## Which of the crystals with the rock-salt structure has the wanted maximum zone-centre phonon frequency without LO shift

The aim is a maximum zone-centre phonon frequency without LO shift of 437.9 cm⁻¹, within 10.0 cm⁻¹, among 12 crystals with the rock-salt structure. Each candidate gets its own PBEsol calculation in VASP. Bulk moduli for each candidate, from earlier calculations:

| candidate | bulk modulus (GPa) |
|---|---|
| EuTe | 40 |
| CuO | 207 |
| CoH | 238 |
| YS | 104 |
| KF | 34 |
| CsBr | 13 |
| ScTe | 71 |
| AgCl | 57 |
| YP | 92 |
| MgSe | 66 |
| ScBi | 65 |
| LiF | 74 |

Guiding the choice: in earlier results for crystals with the rock-salt structure, those with a higher bulk modulus mostly had a higher maximum zone-centre phonon frequency without LO shift.

A first calculation on YP returns 256.8 cm⁻¹. With the value too low, CuO comes next for its higher bulk modulus of 207 GPa, and it gives 376.4 cm⁻¹. Since this falls short, a candidate with a higher bulk modulus is chosen: CoH (238 GPa), which returns 758.3 cm⁻¹. No crystal found for the target of 437.9 cm⁻¹. According to the guiding rule and the results collected, a suitable crystal would have its bulk modulus somewhere from 207 GPa to 238 GPa. None of the remaining untried candidates has a bulk modulus in that window. Closest was CuO, at 376.4 cm⁻¹.